Among 14 crystals that contain molybdenum we look for a crystal whose formation energy is -0.256 eV/atom to within 0.060 eV/atom. Each candidate is calculated separately with r2SCAN, using VASP 6.6.1. The table below gives the volume per atom of every candidate, taken from earlier calculations.

```
candidate   structure  volume per atom (Å³)
AlW2Mo           Imm2                15.522
Ti2WMoCN         Imm2                12.581
TiMoC             R3m                12.729
Mo5SiB2        I4/mcm                12.610
IrMo3           Pm-3n                15.383
Mo2Pb3O7       I4/mmm                13.812
AgPtW3Mo3        Pmmm                15.688
Nb5MoN6         P-6m2                10.737
Co5Ir3Mo8        Fmm2                13.550
HfTiMo2Si8         Pm                14.744
Nb4WMo3        I4/mmm                16.720
W3MoO12          Pmm2                14.034
W5Mo             C2/m                15.930
TaWMo2C4         P3m1                10.670
```

Earlier results for crystals that contain molybdenum show that those with a larger volume per atom mostly have a higher formation energy. This guides the choice of candidates.

1. For Mo2Pb3O7, chosen first, the result is -1.599 eV/atom.
2. This is too low, so a crystal with a larger volume per atom is taken next: Nb4WMo3, with 16.720 Å³. It gives -0.115 eV/atom.
3. A linear estimate places the target near a volume per atom of 16.444 Å³. The next candidate is W5Mo (15.930 Å³), the closest of those remaining, with a result of 0.000 eV/atom.
4. The result for W5Mo moved away from the target, contrary to the rule of thumb. The volume per atom is therefore not all that determines the result. The search continues. A candidate with a smaller volume per atom should bring the value down. The next one is AlW2Mo, whose volume per atom is 15.522 Å³, and it gives -0.012 eV/atom.
5. The value is too high. Moving to a smaller volume per atom, we calculate HfTiMo2Si8, whose volume per atom is 14.744 Å³, and obtain -0.312 eV/atom.

Since this value is within the tolerance of the target, the crystal is the one sought, found after five runs.